This section looks for the pressure that brings the minimum direct gap of ScInN2 (R-3m) to 3.255 eV within 0.020 eV. Each run is an r2SCAN calculation in the unnamed code. You can pick from 0, 2, 4, 6 and 8 GPa, and no other settings are possible for the runs.

We start at 0 GPa and get 3.016 eV. The first run, at the outermost setting, gave a value that is too low. With that, the search can only move in one direction. Next comes 2 GPa, with a result of 3.100 eV. A straight line through the last two runs reaches the target at about 5.7 GPa. The nearest setting available is 6 GPa, which gives 3.260 eV. That is close enough to 3.255 eV, and the search ends after three runs.